**Search among crystals with the rock-salt structure for a chosen minimum direct gap**

r2SCAN calculations in the unnamed plane-wave code are used to find, among 14 crystals with the rock-salt structure, one with a minimum direct gap of 6.45 eV. A result within 0.20 eV counts as a match. Candidates are calculated one by one.

For each candidate, the formation energy is known from earlier calculations. The values follow.

```
candidate  formation energy (eV/atom)
ScN                           -2.1983
MgO                           -2.9720
LiCl                          -2.0728
PbTe                          -0.5130
RbF                           -2.8765
LiF                           -3.1725
SrO                           -2.9799
AgBr                          -0.5474
AgCl                          -0.6434
SrS                           -2.4879
GaN                           -0.1793
GeTe                           0.0036
LiH                           -0.4694
CaS                           -2.4808
```

The choice is guided by earlier results for crystals with the rock-salt structure. In these, a higher formation energy mostly comes with a smaller minimum direct gap. The search starts with SrS. The result is 3.40 eV. The result is below the target. The next candidate should have a lower formation energy. LiF, at -3.1725 eV/atom, gives 10.33 eV. The last two points, joined by a straight line, reach the target near a formation energy of -2.7892 eV/atom. RbF is the nearest candidate left (-2.8765 eV/atom). It gives 6.47 eV. This crystal is the match. The search took three runs.